The pressure is sought at which the lattice parameter a of KClO4 (F-43m) reaches 7.193 Å, within 0.020 Å. This is answered by calculations with PBE in VASP 6.6.1. The runs are limited to 0, 1.5, 3 and 4.5 GPa.

A first run at 0 GPa gives 7.631 Å. The present value is too high. The side to search is set by a known relation: pressure usually shortens the lattice parameters. Accordingly 3 GPa is used. It yields 7.294 Å.

From a linear estimate, the target is expected near 3.9 GPa. So 4.5 GPa is used, as the closest setting. The result is 7.195 Å. This is within the tolerance, and the search ends.